**Finding the biaxial strain in the (001) plane at which SiO2 (rutile) reaches a target band gap**

We want a band gap of 7.778 eV for SiO2 (rutile), within 0.020 eV. The setting to change is the biaxial strain in the (001) plane. All runs are G0W0@PBE calculations in VASP. We did not relax the structures again. They had been relaxed with PBEsol before. We can only run the calculation at 0, +0.8, +1.6 and +2.4 %. No other settings are available.

Our first calculation is at 0 %. It yields 8.190 eV. The first setting lies at the end of the range. Its value is too high. So the search continues on the one side that is left, with +0.8 %. This gives 8.053 eV. We draw a straight line through the last two results. It meets the target near +2.41 %. We run at +2.4 %, the closest setting, and get 7.773 eV. The result lies within the tolerance of the target value. We stop.

The table below lists all runs in the order they were made.

```
strain (%)  band gap (eV)
0                   8.190
0.8                 8.053
2.4                 7.773
```